## Which strain along [0001] under uniaxial stress gives InP (wurtzite) the wanted mean nearest-neighbour distance

The question was at which strain along [0001] under uniaxial stress the mean nearest-neighbour distance of InP (wurtzite) reached 2.594 Å, within 0.001 Å. We answered it with GFN1-xTB calculations in tblite. Runs were possible only at 0, +1.5, +3 and +4.5 %.

At 0 %, the first run gave 2.588 Å.

Stretching a crystal usually moves its atoms apart. The value so far was too low, so this fixed the side to search. We ran +3 % and obtained 2.594 Å.

That fell within the tolerance. No further run was needed.